Which share of Na replaced by K puts the lattice parameter a of Na3P (P6_3/mmc) where we want it

At what share of Na replaced by K does Na3P (P6_3/mmc) reach a lattice parameter a of 5.64 Å, to within 0.02 Å? Calculations with PBEsol in VASP can settle this. You can't pick an arbitrary value here. Runs are possible only at 0, 16.7, 66.7, 83.3 and 100 %.

At 0 % the result is 4.92 Å. Too low on the first try, and that try was already at one end of the range. So the remaining candidates all lie on one side, and the next run uses 16.7 %, giving 5.18 Å. A straight line through the last two runs reaches the target at about 46 %. The nearest available setting is 66.7 %, which gives 5.56 Å. Fitting a straight line to the last two runs suggests 77 %. The closest setting on offer is 83.3 %, and the result is 5.59 Å. Moving on in the same direction, to 100 %, gives 5.64 Å. The result is within the tolerance around the target, which ends the search after five runs.